Which strain along [100] under uniaxial stress brings the density of Re3B (Cmcm) to 18.695 g/cm³, within 0.010 g/cm³? The answer is sought with PET-OMat-S in UPET 0.3.1. Calculations are available only at the following settings: -1, 0, +1 and +2 %.

The search begins at +2 %, with a result of 18.671 g/cm³. So far the result is too low. It is known that stretching a crystal usually lowers its density. The search therefore continues with 0 % and obtains 18.781 g/cm³. The runs at 0 % and +2 % lie on either side of the target. At +1 %, in between, we obtain 18.727 g/cm³. The search ends without a match. Settings +1 % and +2 % are neighbours, and their results enclose the target of 18.695 g/cm³, yet both miss the tolerance. Closest is +2 % at 18.671 g/cm³. Linear interpolation places the target near +1.6 %.